Which of 14 crystals that contain lead has a shear modulus of 49 GPa, within 2 GPa? We calculate the shear modulus one candidate at a time with MACE-MPA-0 in MACE.

Earlier calculations give the formation energy of each candidate, listed below.

```
candidate            structure  formation energy (eV/atom)
HfTiPb2O6                 Imm2                       -2.59
SrPb3               Cu3Au type                       -0.35
Sr2HfPbO6                 C2/m                       -2.71
Cd2Pb3Te4Se               R-3m                       -0.41
Ge4SnPb3                  Pmm2                        0.20
Pb8TeSe6S                 P2/m                       -0.54
Cd2Pb2Te2SeS                Pm                       -0.41
HfSi3PbO9                P-6c2                       -2.92
CrCoCuPb                 F-43m                        0.47
KPbBr3        cubic perovskite                       -1.35
RbPb2AsBr2               P-6m2                       -0.89
Ti2SnPbO6                 P4mm                       -2.48
Hf4ZnPbC2                P-6m2                       -0.65
Ba2PdPbO4               I4/mmm                       -1.75
```

For crystals that contain lead, earlier results mostly pair a higher formation energy with a lower shear modulus. Candidates are picked with this in mind.

We start with SrPb3, which gives 16 GPa.

The value lies below the target. Next is Ba2PdPbO4, whose formation energy of -1.75 eV/atom is lower, and it gives 33 GPa.

Since the result falls short, the next pick has a lower formation energy: HfTiPb2O6 at -2.59 eV/atom, yielding 50 GPa.

Here the search ends, since this is the crystal that was looked for.